For ZrPbSeO2 (P4mm), where does the density hit 6.62 g/cm³, to within 0.02 g/cm³, as we vary the biaxial strain in the (100) plane? We find out with PBE in VASP. What we have to work with is a fixed set of settings, namely -2, -1, 0, +1 and +2 %.

First we try −2 %. That gives 6.94 g/cm³. The value so far is too high, and since stretching a crystal usually lowers its density, the next setting to try is −1 %, which gives 6.85 g/cm³. Following a straight line through the last two results lands us near +1.6 %. Running at the closest setting, +2 %, we get 6.61 g/cm³. That is close enough, and with three runs made the search is finished.